We search for the share of Ga replaced by Al that brings the maximum zone-centre vibration frequency of Ga2InAs3 (I-4m2) to 251.68 cm⁻¹ ± 6.00 cm⁻¹, using PET-MAD-S 1.6 in UPET 0.3.1. Calculations are available only at 0, 25, 50, 75 and 100 %.

We start at 75 % and obtain 366.29 cm⁻¹.

With the value too high and only one point so far, the next calculation is placed at 100 %, which yields 376.63 cm⁻¹.

The step went the wrong way, so we try the other side, at 50 %, and obtain 348.60 cm⁻¹.

The change was in the right direction but too small, so the next run is at 0 %. It gives 250.38 cm⁻¹.

The tolerance is met, and the search concludes.